In this exercise we look for the strain along [100] under uniaxial stress at which PdPt3Si3Ge (Pm) has a volume per atom of 14.78 Å³, within 0.01 Å³. The calculations are done with LDA in GPAW. In this exercise the calculations can be carried out only at the settings -2, -1, 0, +1 and +2 %, so the answer must be chosen from among these values.

At 0 %, the starting point, the result is 14.87 Å³. So far the value is too high. Since stretching a crystal usually gives it more volume, the next setting should lie on the side that corrects this, and we therefore try -1 %, which gives 14.83 Å³. A linear estimate from the last two points puts the target at roughly -2.3 %, so the next run is at -2 %, the nearest setting we can use. It yields 14.78 Å³. The result lies within the tolerance, and the search for 14.78 Å³ is complete after three runs.